Using SevenNet-0 in SevenNet, we calculate the density of 8 crystals that contain phosphorus one at a time until we find one that reaches 2.8 g/cm³ within 0.1 g/cm³.

The table below lists the mean atomic mass of every candidate, which is known in advance.

| candidate | mean atomic mass (u) |
|---|---|
| Y2BeP2S (P-6m2) | 46.81 |
| Li2Fe2AsP (P4mm) | 38.58 |
| TaWMoP3 (R3) | 92.28 |
| AlGa4P5 (Imm2) | 46.07 |
| CsK3P2O6F2 (Pmn2_1) | 31.87 |
| Ga4As3P (P3m1) | 66.83 |
| GaPO4 (P3_121) | 27.45 |
| Al2SbP (R3m) | 51.67 |

Within crystals that contain phosphorus, earlier results show that a higher density is mostly found together with a higher mean atomic mass, and we let this guide the choice.

Our first choice is Al2SbP, for which we obtain 3.5 g/cm³.

This is too high, so a crystal with a lower mean atomic mass is chosen next: AlGa4P5, with a mean atomic mass of 46.07 u. It gives 3.7 g/cm³.

Contrary to the rule of thumb, AlGa4P5 took us further from the target, which shows that the mean atomic mass does not decide everything. The search goes on. Since the result is too high, CsK3P2O6F2 comes next. Its mean atomic mass of 31.87 u is lower. The calculation gives 2.8 g/cm³.

Since this is within the tolerance of the target, this crystal is the one we were looking for.